Finding the thickness of a film with (110) faces that gives MgAu (CsCl type) a chosen mean nearest-neighbour distance

The question is which thickness of a film with (110) faces brings the mean nearest-neighbour distance of MgAu (CsCl type) to 2.796 Å, within 0.001 Å. Calculations with PBEsol in Quantum ESPRESSO 7.5 answer it. The available settings are 4.6, 9.2, 13.8 and 18.4 Å. No others can be run.

Starting at 13.8 Å yields 2.790 Å.

The value falls short of the target. One run cannot show which way to go. A second run at 18.4 Å gives 2.796 Å.

This meets the target of 2.796 Å within the tolerance. The search stops after two runs.